A strain normal to the plane of -0.79 %, within 0.20 %, is targeted for ZrHf2TiO8 (P-42m) by varying the biaxial strain in the (001) plane. All runs were made in VASP 6.6.1 with PBEsol. The available settings are limited to -2.4, -1.2, +1.2 and +2.4 %.

Starting at +2.4 %, the result is -1.56 %. The value so far is too low. Since a crystal that is stretched in a plane usually gets thinner across it, the next run uses +1.2 %, which gives -0.81 %. With this, the tolerance is satisfied and the search was stopped.